Candidates for a target minimum direct gap among crystals that contain zinc

The task is to find which of 15 crystals that contain zinc has a minimum direct gap of 2.949 eV, within 0.100 eV. Single-candidate runs with r2SCAN in the unnamed plane-wave code are used. The candidates and their volume per atom, taken from earlier calculations:

```
candidate	structure	volume per atom (Å³)
ZnSiO3	R-3	8.96
ZnSiO3	Imm2	8.70
MgZn2Hg2Te5	I-4m2	32.30
ZnTe2O5	Pbcn	14.65
Mg2Zn2CdSe5	Imm2	25.29
Zn6TeSeS4	P3m1	21.50
CaZnBiF	P4/nmm	20.84
MgZn3Cd2O6	P31m	13.17
ScZnAlO4	Imma	10.63
ZnO	rock salt	9.71
Zn3HgS4	P-4m2	21.03
HgZnTe2	P3m1	31.92
ZnCuAgGeS4	I-4	19.95
Zn2Pb3Te4Se	C2/m	32.30
Ca5ZnO6	Amm2	15.47
```

The selection uses a trend seen in earlier results for crystals that contain zinc: a larger volume per atom mostly comes with a smaller minimum direct gap.

HgZnTe2 is taken first. Result: 0.391 eV. Since the result falls short of the target, the search turns to Ca5ZnO6, whose volume per atom is smaller, at 15.47 Å³. Its result is 2.893 eV. With a deviation from 2.949 eV inside the tolerance, this crystal is the one sought.